## Which of the crystals of space group P4/mmm has the band gap we are after?

This example shows how to search 8 crystals of space group P4/mmm for a band gap of 2.7 eV, to within 0.1 eV, by calculating the band gap of one candidate at a time with rev-vdW-DF2 in VASP.

Earlier calculations give the formation energy for every candidate, as shown here.

\begin{tabular}{lr}
\hline
candidate & formation energy (eV/atom) \\
\hline
Li2MgZnF6 & -2.83 \\
LuAl2InO6 & -2.71 \\
TiTaPb2O6 & -2.42 \\
Li2MgHgF6 & -2.39 \\
Hg2Pd & -0.12 \\
SrFeCO2 & -0.98 \\
Li2MgCdF6 & -2.67 \\
LuAl2BiO6 & -2.81 \\
\hline
\end{tabular}

Earlier results for crystals of space group P4/mmm show that those with a higher formation energy mostly have a smaller band gap. We use this to guide our choice.

We start with Li2MgZnF6, whose band gap comes out as 3.5 eV. Since the value is too high, we look for a higher formation energy. Li2MgHgF6 has -2.39 eV/atom, and its result is 0.2 eV. If we draw a straight line through the last two results, the target falls at a formation energy of roughly -2.72 eV/atom. The closest remaining candidate is LuAl2InO6 (-2.71 eV/atom), which gives 0.0 eV. For LuAl2InO6, the result moved away from the target, not towards it. The formation energy clearly does not tell the whole story, so the search goes on. We are below the target, so we go to LuAl2BiO6, whose formation energy is lower at -2.81 eV/atom. This gives 2.8 eV. This lies within the tolerance, so we have found our crystal after four runs.